For InCo2CuO4 (C2/m), the aim is to find the biaxial strain in the (001) plane at which the density comes to 6.87 g/cm³ within 0.01 g/cm³. Calculations with PET-OMat-S, carried out in UPET, settle the matter. Runs are possible at no settings other than -1, 0, +1 and +2 %, so the question can be answered only to within the spacing of this set.

Starting at 0 %, one obtains 6.79 g/cm³. It is known that stretching a crystal usually lowers its density. With the current value too low, this fixes the side on which the search must continue, and the run with −1 % returned 6.87 g/cm³. That is close enough to 6.87 g/cm³, so no further run is needed.